## Selection of crystals of three elements by minimum direct gap

Among 13 crystals of three elements, one is sought whose minimum direct gap lies within 0.100 eV of 2.153 eV. Candidates are calculated one after the other, using TPSS in VASP. All calculations start from structures that had been relaxed with PBE.

For all candidates, the mean atomic mass is known in advance. It is listed here.

| candidate | mean atomic mass (u) |
|---|---|
| GeSn2N4 (Pm) | 52.3 |
| ZrSnO4 (Cmmm) | 45.7 |
| Sc4InN5 (I4/m) | 36.5 |
| Cd2SeS (P-4m2) | 84.0 |
| Zr3GeO8 (I-42m) | 39.5 |
| Li3PO4 (Pmn2_1) | 14.5 |
| Mg2SeS (P-4m2) | 39.9 |
| MgSiN2 (Pna2_1) | 20.1 |
| LiTaS2 (P6_3/mmc) | 63.0 |
| Na2NiO2 (Immm) | 27.3 |
| MgSiN2 (I-42d) | 20.1 |
| Pb2TeSe (R-3m) | 155.2 |
| Al5Sb2P3 (R3m) | 47.1 |

Within crystals of three elements, the minimum direct gap is mostly smaller where the mean atomic mass is higher. Earlier results show this trend. It guides which candidate comes next.

1. Starting with Mg2SeS gives 2.958 eV.
2. This is too high. A crystal with a higher mean atomic mass is next: GeSn2N4, with 52.3 u. It gives 0.382 eV.
3. A straight line through the last two results puts the target at a mean atomic mass of about 43.8 u. Of the candidates left, ZrSnO4 comes nearest, with 45.7 u. It gives 2.146 eV.

That is close enough to 2.153 eV. This crystal is the one looked for.